## Finding a target density for Ga3Sb3As4P2 (Cm) by varying the share of Ga replaced by Al

Our question is simple to state: what share of Ga replaced by Al brings the density of Ga3Sb3As4P2 (Cm) to 5.5 g/cm³, to within 0.1 g/cm³? Calculations with PBEsol in Quantum ESPRESSO will tell us. Runs are available at 0, 33.3, 66.7 and 100 % and at no other settings.

Our starting point is 33.3 %, which gives 5.3 g/cm³.

This falls short of the target. To find out which way to move, we make a second run at 0 %, which gives 5.5 g/cm³. This is within the tolerance of the target, so the search ends here after two runs.